The question is which of 12 crystals of two elements has a density of 7.26 g/cm³, within 0.20 g/cm³. The density is calculated with LDA+SOC in the unnamed code, one candidate at a time.

The mean atomic mass of each candidate is already known and is listed in the following table.

| candidate | structure | mean atomic mass (u) |
|---|---|---|
| InP | zinc blende | 72.90 |
| GaAs | zinc blende | 72.32 |
| GaN | zinc blende | 41.87 |
| AgCl | rock salt | 71.66 |
| NaI | rock salt | 74.95 |
| InTe | rock salt | 121.21 |
| GaSb | Immm | 95.74 |
| MgTe | wurtzite | 75.95 |
| LaBi | rock salt | 173.94 |
| VPt | P4/mmm | 123.01 |
| KI | rock salt | 83.00 |
| LaSe | rock salt | 108.94 |

Earlier results for crystals of two elements show that those with a higher mean atomic mass mostly have a higher density, and this trend guided the choice.

A calculation for AgCl, the first candidate, yields 6.20 g/cm³. Since the value falls short of the target, the next candidate is KI, whose mean atomic mass is higher at 83.00 u. Its result is 3.47 g/cm³. Against the general tendency, KI lies further from the target, indicating that other factors besides the mean atomic mass play a part. Since the value falls short of the target, the next candidate is VPt, whose mean atomic mass is higher at 123.01 u. Its result is 15.19 g/cm³. According to a linear estimate, the target corresponds to a mean atomic mass of about 95.94 u. The candidate closest to this among those left is GaSb (95.74 u), with a result of 7.17 g/cm³. This crystal is therefore the one that was sought, and the search ended there.